This search looks for an elastic constant C13 of 37.34 GPa, within 2.00 GPa, among 12 crystals that contain magnesium. Each candidate is calculated in turn with PBEsol in VASP. Known values of the formation energy, from earlier calculations, are listed for each candidate in the table.

| candidate | structure | formation energy (eV/atom) |
|---|---|---|
| CsMgBi | P4/nmm | −0.52 |
| NaMgCuTe2 | P-4m2 | −0.43 |
| CaMgC2O6 | R-3 | −2.26 |
| Li2MgSn | P6_3/mmc | −0.34 |
| MgScHC | P4/mmm | −0.36 |
| MgZnGeSnO6 | R3 | −1.94 |
| Rb2BaMgP2O8 | P-3m1 | −2.62 |
| MgSnSeS | R3m | −0.85 |
| MgCd3Se3S | R3m | −0.73 |
| MgZn2Cd3S6 | P3m1 | −0.79 |
| KMgAs | P6_3mc | −0.47 |
| MgCd5Te4Se2 | P3m1 | −0.50 |

In earlier results for crystals that contain magnesium, a higher formation energy usually accompanies a lower elastic constant C13. Candidates are chosen with this in mind.

Our first candidate, MgZnGeSnO6, yields 89.08 GPa. The value lies above the target, so we move to a higher formation energy. Li2MgSn has −0.34 eV/atom and gives 0.33 GPa. Fitting a straight line to the last two results gives a formation energy of about −1.01 eV/atom. Of the candidates left, MgSnSeS lies closest with −0.85 eV/atom. The calculation returns 47.19 GPa. A linear estimate from the last two results suggests a formation energy near −0.74 eV/atom. The closest remaining candidate is MgCd3Se3S, with −0.73 eV/atom. Its result is 37.74 GPa. With this result inside the tolerance, the search identifies this crystal and stops.